**Finding the biaxial strain in the (010) plane that sets the minimum direct gap of HfTiO4 (C2/m)**

Target: a minimum direct gap of 4.48 eV for HfTiO4 (C2/m), within 0.01 eV. Setting: biaxial strain in the (010) plane. Method: HSE06 in the unnamed code. Before these calculations, all structures had been relaxed with PBE. Calculations are available only at 0, +1, +2 and +3 %.

The search begins at 0 %, with a result of 4.55 eV. The search began at an end of the available settings. That result exceeds the target. The next candidate is +1 %, on the only side left. It yields 4.50 eV.

The value moved the right way but not far enough. Going on to +2 % gives 4.45 eV. Results for +1 % and +2 % enclose the target of 4.48 eV. These settings are neighbours, and both miss the tolerance. The best result is 4.50 eV, for +1 %. Interpolating linearly gives an estimate of about +1.4 %.

Below, the runs appear in the order in which they were carried out.

```
strain (%)  minimum direct gap (eV)
0                              4.55
1                              4.50
2                              4.45
```